For AlGaInP3 (Cm), we want the strain along [010] under uniaxial stress at which its minimum direct gap equals 1.58 eV within 0.01 eV. Runs with RPBE in GPAW 26.7.0 settle this. The calculations start from structures that had already been relaxed with PBE. The settings available for the runs were -4.5, -3, -1.5 and 0 %, and no others.

The search begins at 0 %, with a result of 1.61 eV. Our first run used the outermost setting there is, and the value it gave is too high. That leaves just one side to explore, so we move on to -3 %, which yields 1.52 eV. Going by a straight line through the last two runs, the target lies at about -1.0 %. So the next run is at -1.5 %, the nearest possible setting, which gives 1.58 eV. The result is within the tolerance, so the search is complete after three runs in total.